The question addressed is at which thickness of a film with (0001) faces the band gap of Ga2O3 (R-3c) reaches 3.13 eV, within 0.02 eV. This is answered by PBEsol calculations in VASP. The choice of setting is confined to 6.7, 9, 11.2 and 13.5 Å, as runs cannot be performed anywhere else.

A first run was made at 13.5 Å, giving 2.78 eV. The first run was made at an end of the available range, and the value obtained was too low. Only settings on one side therefore remain, and 9 Å is used next. A value of 2.88 eV is obtained. Since the last step moved in the right direction but fell short, a run further on, at 6.7 Å, was made and gave 3.12 eV. This agrees with the target of 3.13 eV within the tolerance. The search is therefore completed, after three runs.